Sought is the pressure that brings the lattice parameter a of AgPN2 (I-42d) to 4.818 Å, to within 0.006 Å, as calculated with MS0 in VASP 6.6.1. Runs can be done only at 0, 4, 8, 12 and 16 GPa.

At 0 GPa, the first run gives 4.853 Å. Next step: 4 GPa, chosen because the value is too high and pressure usually shortens the lattice parameters. This run gives 4.820 Å. That result is close enough to the target of 4.818 Å, and the search stops after two runs.